At which biaxial strain in the (11-20) plane the mean nearest-neighbour distance of ZnCoTe2 (P3m1) comes to 2.5868 Å, within 0.0010 Å, is settled here by calculations with PBE in VASP. Within this work, runs are possible at -1.5, -0.75, 0, +0.75 and +1.5 % and at no other settings.

The first run, at 0 %, gives 2.5751 Å.
It is known that stretching a crystal usually moves its atoms apart. With the present value too low, the next run therefore uses +1.5 %, which yields 2.5869 Å.
With this value inside the tolerance, the search is complete after two runs.
By interpolation between the runs, the exact value of 2.5868 Å corresponds to about +1.487 %.